My aim in this section is to find the strain along [100] under uniaxial stress at which CsCrP2Se7 (C2) attains a volume per atom of 31.38 Å³, to within 0.01 Å³. The calculations were done with MACE-MPA-0, using MACE 0.3.16. The available data are limited to the settings -0.5, 0, +0.5 and +1 %.

The run at 0 %, with which I began, gives 31.29 Å³. It is known that stretching a crystal usually gives it more volume. With the current value too low, this points me towards +0.5 %, where the result is 31.34 Å³. A straight line through the last two runs reaches the target at about +0.90 %. The nearest available setting is +1 %, and there I obtain 31.38 Å³. That is close enough to 31.38 Å³, and the search is complete.